**GaN (wurtzite): finding the pressure that gives the wanted elastic constant C11**

This report tracks a search: we vary the pressure for GaN (wurtzite) until its elastic constant C11 reaches 377 GPa within 2 GPa, calculating with PET-OMAD-S in UPET 0.3.1. We restrict the search to 0, 4, 8 and 12 GPa, since the setup allows runs at these settings only.

We start at 0 GPa and get 334 GPa.

At the outermost setting the first run gives a value that is too low. The remaining candidates all lie on one side, and the next run, with 8 GPa, gives 361 GPa.

A straight line through the last two runs reaches the target at about 12.7 GPa. The nearest available setting is 12 GPa, and it gives 378 GPa.

This is within the tolerance, so the search ends.